### Search among crystals of the NiAs type for a target Fermi velocity

The aim is to find, among 10 crystals of the NiAs type, one with a Fermi velocity of 7.0 ×10⁵ m/s, within 0.2 ×10⁵ m/s. Candidates are calculated one after the other with AM05 in Quantum ESPRESSO. The structures used here come from a prior relaxation with PBE. For each candidate, the mean atomic mass is known in advance. The table lists it.

| candidate | mean atomic mass (u) |
|---|---|
| NiSb | 90.23 |
| PdSb | 114.09 |
| MnTe | 91.27 |
| NbN | 53.46 |
| PtSb | 158.42 |
| WN | 98.92 |
| CdTe | 120.00 |
| FeSb | 88.80 |
| CrTe | 89.80 |
| ZnTe | 96.49 |

Among crystals of the NiAs type, a higher mean atomic mass has mostly gone with a higher Fermi velocity in earlier results. The search uses this as a guide. The search starts with MnTe, which gives 3.0 ×10⁵ m/s. The value is too low. The candidate PtSb has a higher mean atomic mass, 158.42 u, and its result is 7.5 ×10⁵ m/s. The value is too high. The candidate CdTe has a lower mean atomic mass, 120.00 u, and its result is 4.6 ×10⁵ m/s. No match was found in this search. Based on the computed values and the rule used to pick candidates, the crystal sought should have its mean atomic mass between 120.00 u and 158.42 u. The untried candidates all lie outside this range. PtSb came closest, with 7.5 ×10⁵ m/s.